Pressure as a control on the mean nearest-neighbour distance of HfW2CN2 (P3m1)

We sought the pressure at which the mean nearest-neighbour distance of HfW2CN2 (P3m1) reached 2.143 Å to within 0.001 Å, using PBEsol calculations in VASP. The search was limited to the settings for which runs were possible, namely 0, 3, 6, 9 and 12 GPa.

Starting at 0 GPa, we obtained 2.159 Å. The result so far was too high. It is known that pressure usually brings the atoms closer together, so 3 GPa was chosen next and gave 2.154 Å.

Following a straight line through the previous two runs to about 9.6 GPa, we ran at the nearest setting, 9 GPa, and obtained 2.144 Å. It was within the tolerance, so the search stopped there.